# Search among crystals of two elements for a given band gap

The question is which of 12 crystals of two elements reaches a band gap of 1.23 eV, within 0.10 eV. Each candidate is calculated in turn, with TPSS in VASP 6.6.1. Before these calculations, the structures had been relaxed with PBE. For every candidate, the mean atomic mass is known in advance. It is listed below.

| candidate | mean atomic mass (u) |
|---|---|
| NiSb (NiAs type) | 90.23 |
| SiO2 (P3_121) | 20.03 |
| MnO (R-3m) | 35.47 |
| Ta3N5 (Cmcm) | 76.61 |
| ZnS (P6_3mc) | 48.72 |
| GeC7 (P-43m) | 19.59 |
| NiO (R-3m) | 37.35 |
| Al2Mo (I4/mmm) | 49.97 |
| Ge3N4 (P6_3/m) | 39.13 |
| WN (wurtzite) | 98.92 |
| Ti2Ga (P6_3/mmc) | 55.15 |
| Cr3Os (Pm-3n) | 86.55 |

Earlier data on crystals of two elements: mean atomic mass and band gap mostly move in opposite directions. So a higher mean atomic mass points to a smaller band gap. This guides the selection. The search starts with NiSb. Result: 0.00 eV. Too low. So the next candidate has a lower mean atomic mass. This is Ta3N5, at 76.61 u. Result: 1.26 eV. It meets the target of 1.23 eV within the tolerance. The search stops after two runs.